Question: which of the 8 films with (111) faces reaches an electron affinity of 4.08 eV, within 0.10 eV? It is answered by calculating one candidate at a time with PBEsol in CP2K 2026.2. Earlier calculations give the following values of band gap for the candidates.

```
candidate	crystal structure	film	band gap (eV)
Cu2O(111)	Pn-3m	7.3 Å	0.567
Ca2Si(111)	antifluorite	16.6 Å	0.626
Si(111)	diamond	12.6 Å, H-capped	1.051
Rb2PdCl6(111)	Fm-3m	22.8 Å	1.134
SrF2(111)	fluorite	13.3 Å	6.516
Ge(111)	diamond	16.4 Å, H-capped	0.244
CaCl2(111)	fluorite	15.3 Å	5.049
BaCl2(111)	fluorite	16.7 Å	5.244
```

Among films with (111) faces, a larger band gap has mostly gone with a smaller electron affinity in earlier results, so the search uses this as a guide.

The search begins with Ca2Si(111), which gives 2.14 eV. To bring the value up, Ge(111) is taken next, since its band gap is smaller (0.244 eV). The result is 4.12 eV. Here the crystal meets the target of 4.08 eV, and no further candidates need checking.